Ionisation energy as a criterion for choosing among films that contain indium

The question considered here is which of 11 films that contain indium has an ionisation energy of 5.44 eV, within 0.04 eV. The ionisation energy is calculated for one candidate at a time with LDA in Quantum ESPRESSO 7.5. Listed below is the band gap of each candidate, as found in earlier calculations.

```
candidate             crystal structure                   film  band gap (eV)
In4Se3(110)                        Pnnm                  9.3 Å           0.16
GaInSb2(11-20)                      R3m                  4.4 Å           0.97
Al2In3AsP4(11-20)                   R3m                  4.0 Å           1.80
AlInCu2O4(010)                     C2/m                  6.0 Å           0.52
Al2Ga2InAs5(010)                   Imm2                  8.1 Å           0.90
GaInAsP(11-20)                      R3m                  6.1 Å           0.28
InSb(10-10)                    wurtzite                  7.9 Å           0.63
AlIn2As2P(010)                       Cm                  6.2 Å           0.38
AlGaInN3(001)                      P2_1                  4.9 Å           1.29
In3AsP2(100)                       Imm2                  4.2 Å           1.55
Al2Ga2In2As5N(11-20)                  –  8 Å, N at the surface           0.85
```

Earlier results for films that contain indium show that those with a larger band gap mostly have a higher ionisation energy. This guides the choice of candidates. GaInSb2(11-20) is calculated first and gives 5.01 eV. As the result falls short of the target, the next candidate should have a larger band gap. In3AsP2(100), with 1.55 eV, gives 5.43 eV. Since this result is within the tolerance, the crystal in question is the one looked for.